Which biaxial strain in the (100) plane gives YSc4N5 (Immm) a density of 4.809 g/cm³, within 0.020 g/cm³? This is determined with PET-MAD-S 1.6 in UPET. The available settings are limited to -3, -2, -1 and 0 %.

The first run, at 0 %, gives 4.698 g/cm³. So far the result is too low, and because stretching a crystal usually lowers its density, the search moves to -1 %: 4.773 g/cm³. Right direction, too short a step. The next run, at -2 %, gives 4.849 g/cm³. Between the neighbouring settings -2 % and -1 % the result passes 4.809 g/cm³ without either coming within the tolerance. The nearest result is 4.773 g/cm³, for -1 %. A straight line between the two gives the target at about -1.5 %.